We are looking for a crystal among 15 crystals of space group I-42m whose mean nearest-neighbour distance is 2.512 Å to within 0.020 Å. The mean nearest-neighbour distance is calculated for one candidate after another, using r2SCAN in GPAW 26.7.0.

For each candidate we already know the mean atomic mass, as the following table shows.

| candidate | mean atomic mass (u) |
|---|---|
| KYNb2O6 | 41.0 |
| Mg2AlCuSe4 | 56.9 |
| AlCd2AgTe4 | 108.8 |
| MgAg2GeSe4 | 78.6 |
| BeCdSn2As4 | 82.3 |
| CdAg2GeTe4 | 113.9 |
| ZrCdCu2Se4 | 80.8 |
| Cu2HgCl4 | 67.1 |
| In4AsPN2 | 74.1 |
| ZrHf2TiO8 | 52.0 |
| Au3AsSe4 | 122.7 |
| In4As3P | 89.4 |
| Si7Pb | 50.5 |
| KAg2PS4 | 51.8 |
| In2CdGeAs4 | 89.3 |

For crystals of space group I-42m, earlier results show that the mean atomic mass and the mean nearest-neighbour distance mostly rise together, so that a higher mean atomic mass goes with a larger mean nearest-neighbour distance. We used this trend to pick the next candidate.

The calculation for ZrHf2TiO8, the first candidate, gives 1.978 Å. The result is below the target. Following the rule of thumb, we turn to a higher mean atomic mass and try CdAg2GeTe4 (113.9 u), which gives 2.687 Å. A linear estimate from the last two results points to a mean atomic mass of roughly 98.6 u. Among the crystals not yet calculated, In4As3P is nearest at 89.4 u, and we obtain 2.593 Å. If the result changes linearly with the mean atomic mass through the last two points, the target lies at about 68.3 u. We therefore take Cu2HgCl4, whose mean atomic mass of 67.1 u is the closest left, and get 2.354 Å. From a linear estimate based on the last two results, a mean atomic mass of about 81.8 u should reach the target. The best match left is BeCdSn2As4, at 82.3 u, which gives 2.406 Å. That is too low. The next candidate should have a higher mean atomic mass, so we choose In2CdGeAs4, with 89.3 u, and obtain 2.520 Å. With this result the crystal meets the requirement, and the search stops.